Among 11 films with (010) faces, we searched for one with an ionisation energy of 6.433 eV, within 0.100 eV, calculating one candidate at a time with CP2K at the PBE+D4 level. The geometries were taken from earlier relaxations performed with PBEsol.

From earlier calculations, the band gap is available for all candidates. These values are listed below.

```
candidate        crystal structure    film  band gap (eV)
KLaC2O6(010)                    Cm   5.2 Å           4.18
CsCNO(010)                    Pnma   9.6 Å           4.44
Al2InAs2P(010)                  Cm   8.1 Å           1.27
LaSi(010)                     Pnma   4.0 Å           0.17
Na2CuF4(010)                P2_1/c   4.6 Å           2.97
Si2N2O(010)                 Cmc2_1   5.5 Å           2.63
Au2S3(010)                    Fdd2   3.5 Å           1.58
BaGa2As2(010)               P2_1/c  19.7 Å           0.87
Al2In3As4N(010)                R3m   6.0 Å           0.45
AlGa3Sb4(010)                   Cm  10.8 Å           0.49
Cs2BrClO6(010)                  Cm   9.6 Å           4.19
```

In earlier results for films with (010) faces, crystals with a larger band gap mostly had a higher ionisation energy as well, which guides the selection here.

1. The first candidate is Au2S3(010), with a calculated ionisation energy of 5.334 eV.
2. As the result is too low, Na2CuF4(010) was taken next because of its larger band gap, 2.97 eV, and it gives 5.902 eV.
3. On a linear estimate from the two most recent results, the target corresponds to a band gap near 4.27 eV. The closest remaining candidate is Cs2BrClO6(010), at 4.19 eV. Its result is 6.494 eV.

Since this lies within the tolerance, this crystal is the one that was looked for, and three runs were needed in all.